## YGaN2 (P3m1): reaching a target strain normal to the plane by varying the biaxial strain in the (0001) plane

The question here is at which biaxial strain in the (0001) plane the strain normal to the plane of YGaN2 (P3m1) comes to -2.9 %, to within 0.3 %. Calculations with PBEsol in the unnamed code are used to find it. Only the following settings can be computed: -2.4, -1.2, +1.2 and +2.4 %.

Our starting point is -2.4 %. There the result is 2.6 %.
The result is too high. Physics helps with the next choice here: a crystal that is stretched in a plane usually gets thinner across it. Following this, we move to +1.2 %, which gives -1.5 %.
A straight line through the last two runs reaches the target at about +2.4 %. The nearest setting available is +2.4 %, which gives -3.0 %.
With this, the target of -2.9 % is met within the tolerance, and we stop.